The question is at which biaxial strain in the (10-10) plane the mean nearest-neighbour distance of YCo5 (P6/mmm) comes to 2.490 Å to within 0.001 Å. It is answered by calculations with MACE-MPA-0 in MACE. Only the settings -1.5, -1, -0.5 and 0 % are available for the calculations.

First setting: 0 %. Result: 2.499 Å. At this stage the result is too high, and stretching a crystal usually moves its atoms apart. Setting -1 % is therefore run next. It gives 2.483 Å. The last two runs, joined by a straight line, place the target at about -0.56 %. At -0.5 %, the nearest setting available, the result is 2.491 Å. The value is within the tolerance, which ends the search after three runs.